Problem: determine the share of In replaced by Sc that gives In2O3 (C2/m) a lattice parameter c of 8.0780 Å ± 0.0050 Å. Method: SevenNet-0, as run in SevenNet 0.13.0. The setting can take only the values 0, 33.3, 66.7, 83.3 and 100 %, and each run uses one of these.

At 100 %, the starting point, the result is 8.0647 Å. Since the first run sat at the end of the available range and fell short of the target, the remaining candidates all lie on one side. 83.3 % is taken next and yields 8.0771 Å. Since this value is within the tolerance, no further run is needed. In total, the search took two runs.